Our target is a shear modulus of 135.9 GPa for Sc2InN3 (I4/mmm), with a tolerance of 0.4 GPa. The quantity to vary is the strain along [001] under uniaxial stress. Calculations are done with PBEsol in Quantum ESPRESSO. Only the settings -2.4, -1.2, 0, +1.2 and +2.4 % are available for the calculations.

A first calculation at 0 % yields 132.4 GPa.

The value falls short of the target. We do not yet know the direction of change, so a second run is made at −2.4 %. The result is 135.8 GPa. This lies within the tolerance, so we are done.